A search of crystals that contain hafnium for a chosen volume per atom

A volume per atom of 23.22 Å³, within 0.50 Å³, is sought among 12 crystals that contain hafnium. The volume per atom of each candidate is obtained separately from a PET-OMat-S calculation in UPET 0.3.1. The candidates are listed below together with their known mean atomic mass.

```json
[
  {"candidate": "Zr3HfNbN5", "structure": "Imm2", "mean atomic mass (u)": 62},
  {"candidate": "Hf3Al2W3C4", "structure": "P-3m1", "mean atomic mass (u)": 99},
  {"candidate": "NaHf2BiO6", "structure": "I-42m", "mean atomic mass (u)": 68},
  {"candidate": "Zr3Hf2In", "structure": "P-6m2", "mean atomic mass (u)": 124},
  {"candidate": "Hf5CN4", "structure": "I4/m", "mean atomic mass (u)": 96},
  {"candidate": "HfTaRu4Si4", "structure": "P4/mmm", "mean atomic mass (u)": 88},
  {"candidate": "HfTaSi2", "structure": "R-3m", "mean atomic mass (u)": 104},
  {"candidate": "HfRuMoN3", "structure": "I4mm", "mean atomic mass (u)": 70},
  {"candidate": "Hf2NbMoO8", "structure": "C222", "mean atomic mass (u)": 56},
  {"candidate": "ZrHfSiGeS2", "structure": "P-4m2", "mean atomic mass (u)": 72},
  {"candidate": "Zr2Hf3N5", "structure": "Immm", "mean atomic mass (u)": 79},
  {"candidate": "HfPbS3", "structure": "Pnma", "mean atomic mass (u)": 96}
]
```

Among crystals that contain hafnium, a higher mean atomic mass has generally gone together with a larger volume per atom in earlier results, which helps to decide which candidate to try. Starting with HfRuMoN3, the calculation gives 10.81 Å³. To bring the result up, a crystal with a higher mean atomic mass is needed, and Zr3Hf2In, with a mean atomic mass of 124 u, gives 23.11 Å³. With this the result falls inside the tolerance, which identifies the crystal that was looked for.